What biaxial strain in its plane brings the film height of HfSnSe2S2 (single layer) to 2.94 Å, within 0.03 Å? This was settled by calculations with CHGNet 0.3.0, using the chgnet package. The settings at which runs are possible are limited to 0, +1.5, +3 and +6 %.

The first run, at 0 %, gave 3.15 Å.

Since the first run already used an extreme setting and its value came out too high, the search could only continue in one direction. The next run was made at +1.5 %, which gave 3.07 Å.

A straight line through the last two runs reaches the target at about +3.9 %. The nearest available setting, +3 %, was run next and gave 2.99 Å.

The step brought the value closer, but not close enough, so +6 % was tried next, further in the same direction. It gave 2.86 Å.

The search ended without a suitable setting. The results for +3 % and +6 %, which are neighbours among the available settings, enclose the target of 2.94 Å, yet both lie outside the tolerance. +3 % comes closest, at 2.99 Å, and linear interpolation between the two gives about +4.2 % for the target.